# The biaxial strain in the (10-10) plane at which NbCrSe2 (P-6m2) reaches a target Fermi velocity

For NbCrSe2 (P-6m2), we search for the biaxial strain in the (10-10) plane that brings the Fermi velocity to 3.52 ×10⁵ m/s. A result within 0.02 ×10⁵ m/s counts as a match. The method is PBEsol, and the program is SIESTA 5.4.2. Only the following settings are possible for the runs: -2, -1, 0, +1 and +2 %.

We begin with a run at 0 %. It gives 3.30 ×10⁵ m/s. That is too low. To find out which way to go, we make a second run at +2 %. The result is 3.04 ×10⁵ m/s. A straight line through the last two runs reaches the target at about -1.7 %. The nearest setting we can use is -2 %. It gives 3.52 ×10⁵ m/s. That is close enough to the target of 3.52 ×10⁵ m/s. The search stops here.